Searching crystals of space group P2/m for a given maximum atomic spin moment

The search covers 13 crystals of space group P2/m. For each candidate, SIESTA calculates the maximum atomic spin moment with LDA. The target is 1.63 μB, with a tolerance of 0.10 μB. The calculations start from structures that had already been relaxed with PBEsol. Earlier calculations give the density of states near the Fermi level for every candidate. They are listed below.

| candidate | DOS within 0.2 eV of the Fermi level (states/eV per atom) |
|---|---|
| Fe3NiPt3Ir | 0.82 |
| CoRh | 1.62 |
| MnFePd3Pt3 | 0.79 |
| CoNiPd2O4 | 0.62 |
| Ni7Pd | 1.70 |
| Co5Ni | 1.15 |
| Fe3CoNiPt3 | 0.81 |
| MnGaSe2Br | 0.27 |
| MnFeNi3Pd3 | 0.72 |
| Mn3Ni2Pd | 0.68 |
| MnFeCo3Pd3 | 1.02 |
| MnFe2Ni3 | 1.06 |
| MnFe3NiPt3 | 0.83 |

Among crystals of space group P2/m, a higher density of states near the Fermi level mostly goes with a smaller maximum atomic spin moment. The search uses this to choose the next candidate.

The first candidate is MnFePd3Pt3. Its maximum atomic spin moment comes out as 3.64 μB. The value is too high. CoRh is calculated next, because its density of states near the Fermi level of 1.62 states/eV per atom is higher. The result is 1.46 μB. The target is higher than this result. The next choice is Co5Ni, whose density of states near the Fermi level is lower, at 1.15 states/eV per atom. It gives 1.56 μB. This crystal meets the tolerance. The search among candidates is complete.